Using LAMMPS and rigid-ion Morse, we sought the biaxial strain in the (11-20) plane at which the volume per atom of ZnGeO3 (R-3) comes to 9.57 Å³, with a tolerance of 0.02 Å³. We can run at -2.25, -1.5, -0.75 and 0 % and at no other setting.

The run at -0.75 % comes first and gives 9.63 Å³.
So far the result is too high, and stretching a crystal usually gives it more volume. The search therefore moves to -2.25 %, with 9.43 Å³.
A linear estimate from the last two runs puts the target at about -1.20 %, so we run the closest setting, -1.5 %, and get 9.53 Å³.
The search ends without a match. The target, 9.57 Å³, lies between the results for the neighbouring settings -1.5 % and -0.75 %, yet both miss it by more than the tolerance. -1.5 % comes closest, at 9.53 Å³. Linear interpolation puts the target near -1.20 %.